Calculations with PBEsol in SIESTA 5.4.2 were used to determine the biaxial strain in the (10-10) plane at which the density of ZnHgTeSe (R3m) reaches 7.207 g/cm³, within 0.010 g/cm³. No settings other than -3, -2, -1 and 0 % were considered in the calculations.

The value obtained in the first run, at 0 %, is 6.992 g/cm³. The next run used -2 %, which gave 7.135 g/cm³. This setting was chosen on the side indicated by physics, since stretching a crystal usually lowers its density and the preceding value was too low. A straight line through the last two runs reaches the target at about -3.0 %. The nearest available setting is -3 %, which gives 7.209 g/cm³. The search ends at -3 %, where 7.209 g/cm³ meets the target. Three runs were needed.

For reference, all runs are collected below in the order in which they were performed.

| strain (%) | density (g/cm³) |
|---|---|
| 0 | 6.992 |
| -2 | 7.135 |
| -3 | 7.209 |